Which of 10 crystals of space group P-43m has an elastic constant C44 of 132.20 GPa, within 4.00 GPa? Calculations with AM05 in SIESTA 5.4.2 answer this, one candidate at a time. Earlier calculations provide the mean nearest-neighbour distance for every candidate, as collected below.

```json
[
  {"candidate": "NbCu3S4", "mean nearest-neighbour distance (Å)": 2.33},
  {"candidate": "NbCu3Se4", "mean nearest-neighbour distance (Å)": 2.46},
  {"candidate": "GaB3P4", "mean nearest-neighbour distance (Å)": 2.05},
  {"candidate": "Na2Cd3Te4", "mean nearest-neighbour distance (Å)": 2.89},
  {"candidate": "NbCu3Te4", "mean nearest-neighbour distance (Å)": 2.61},
  {"candidate": "AlB3P4", "mean nearest-neighbour distance (Å)": 2.06},
  {"candidate": "In4Sb3P", "mean nearest-neighbour distance (Å)": 2.71},
  {"candidate": "GaIn3P4", "mean nearest-neighbour distance (Å)": 2.46},
  {"candidate": "Mg3ZnSe4", "mean nearest-neighbour distance (Å)": 2.52},
  {"candidate": "ZnCd3Se4", "mean nearest-neighbour distance (Å)": 2.52}
]
```

Earlier results for crystals of space group P-43m show that those with a larger mean nearest-neighbour distance mostly have a lower elastic constant C44. This guides the choice among the candidates.

Taking In4Sb3P as the first candidate, we obtain an elastic constant C44 of 28.82 GPa.

The value is below the target, and the next candidate is therefore AlB3P4, whose mean nearest-neighbour distance of 2.06 Å is smaller. Its result is 119.06 GPa.

As the last result is too low, we move to GaB3P4, whose mean nearest-neighbour distance is smaller at 2.05 Å, and obtain 130.10 GPa.

With this value inside the tolerance, the crystal in question has been found.